It was to be determined at which strain along [0001] under uniaxial stress the phonon-limited electron mobility at 300 K of BeO (wurtzite) comes to 444.6 cm²/(V s) within 8.0 cm²/(V s). Calculations were performed with Quantum ESPRESSO 7.5 at the PBEsol level. For the mobility, the bands were fitted to HSE06 in VASP, and the electron–phonon couplings come from a GGA in Quantum ESPRESSO. No runs can be carried out except at -3.6, -2.4, -1.2 and 0 %.

A first calculation was made at −3.6 %, yielding 337.8 cm²/(V s). A value below the target was obtained in the first run, which used a setting at one end of the range. The search is therefore continued on the one remaining side, with −1.2 %. The result is 418.2 cm²/(V s). According to a straight line through the last two runs, the target lies at about −0.4 %. The closest setting available, 0 %, gave 458.8 cm²/(V s). Between −1.2 % and 0 %, which are neighbours among the available settings, the target of 444.6 cm²/(V s) is passed, but neither of their results falls within the tolerance. The result closest to the target is that of 0 %, with 458.8 cm²/(V s). By a straight line between the two results, the target would be reached at about −0.4 %.